This section looks for a density of 3.89 g/cm³, to within 0.06 g/cm³, among 12 crystals of space group I-42m that contain arsenic. The density of each candidate is computed separately with PBEsol in VASP 6.6.1.

Each candidate's mean atomic mass is known beforehand and is given here.

```
candidate,mean atomic mass (u)
Ga4SbAs2P,73
Al4As3N,43
In8As7P,92
MgZnSn2As4,78
BeAl2SiAs4,49
Al4Sb2AsP,57
In4As3P,89
Al4SbAs3,57
Ga4SbAs3,78
B4Sb2AsP,49
Ga4Sb2AsP,79
Al3InAs4,62
```

Since earlier results for crystals of space group I-42m that contain arsenic mostly pair a higher mean atomic mass with a higher density, the candidates are chosen accordingly.

For the first candidate, Ga4Sb2AsP, the density comes out as 5.25 g/cm³. This lies above the target. With its lower mean atomic mass of 49 u, BeAl2SiAs4 is calculated next and gives 3.88 g/cm³. This crystal meets the target of 3.89 g/cm³ within the tolerance, and the search stops.